I want to know at which pressure the lattice parameter a of In2AsP (P-4m2) comes to 4.259 Å, within 0.004 Å. To find out, I run TPSS calculations in VASP 6.6.1. I can only run the calculation at the following settings: 0, 1, 2 and 4 GPa.

I begin at 0 GPa, which gives 4.284 Å. My result is too high at this point. Since pressure usually shortens the lattice parameters, the next setting should be 1 GPa. It gives 4.260 Å. With this I have reached 4.259 Å within the tolerance, after two runs in all.